Among 9 crystals that contain tantalum, the aim is to find a crystal with a longitudinal speed of sound of 6.9 km/s, within 0.1 km/s. The calculations use r2SCAN+rVV10 in VASP 6.6.1 and treat one candidate at a time. The following table lists the candidates and their mean atomic masses, which are already known.

```
candidate,mean atomic mass (u)
TaSi2 (I4/mmm),79.0
KTaO3 (cubic perovskite),53.6
TaFeSb (half-Heusler),119.5
TaSi2 (P6_222),79.0
KTaS3 (cubic perovskite),63.2
TaAlRu2 (Heusler),102.5
KTaSe3 (cubic perovskite),91.4
TaB2 (P6/mmm),67.5
TaRu3 (Cu3Au type),121.0
```

Since earlier results for crystals that contain tantalum show that those with a higher mean atomic mass mostly have a lower longitudinal speed of sound, the mean atomic mass of each candidate offered a guide to where its longitudinal speed of sound would lie.

1. KTaO3 is calculated first. Its longitudinal speed of sound is 7.5 km/s.
2. The result lies above the target. The next candidate therefore has a higher mean atomic mass: TaB2, at 67.5 u, which gives 6.9 km/s.

This crystal is the one that was looked for, and the search ends after two runs.